### Screening crystals with the zinc-blende structure for a target minimum direct gap

Sequential LAK calculations in VASP are used to identify, among 10 crystals with the zinc-blende structure, a crystal with a minimum direct gap of 5.259 eV within 0.200 eV. Structural relaxation was performed with r2SCAN before the property calculations.

Prior values of mean atomic mass for every candidate are given in the table below.

| candidate | mean atomic mass (u) |
|---|---|
| ZnS | 48.7 |
| InAs | 94.9 |
| GaP | 50.3 |
| ZnTe | 96.5 |
| InSb | 118.3 |
| MgO | 20.2 |
| AlN | 20.5 |
| BAs | 42.9 |
| GaAs | 72.3 |
| SiC | 20.0 |

Candidates are ordered using a trend found earlier for crystals with the zinc-blende structure, in which a higher mean atomic mass mostly goes with a smaller minimum direct gap.

1. Initial candidate: GaP, with 2.943 eV.
2. The result is too low. Next is a crystal with a lower mean atomic mass: SiC, with 20.0 u. It gives 5.537 eV.
3. A linear estimate in mean atomic mass gives about 23.2 u. The best match left is AlN (20.5 u), with 5.361 eV.

As this result lies within tolerance of the target value, this crystal is the one sought.